## Biaxial strain in the (0001) plane as a means of setting the density of IrSe2 (CdI2 type)

Using GPAW 26.7.0 at the PBE+D3(BJ) level, we search for the biaxial strain in the (0001) plane at which IrSe2 (CdI2 type) attains a density of 9.858 g/cm³, to within 0.020 g/cm³. The settings considered here are limited to -1.2, 0, +1.2 and +2.4 %.

Starting at +2.4 %, we obtain 9.731 g/cm³.

The present value is too low. Because stretching a crystal usually lowers its density, the appropriate next setting is +1.2 %, and this yields 9.869 g/cm³.

The target is reproduced within the tolerance, and the search terminates at this point.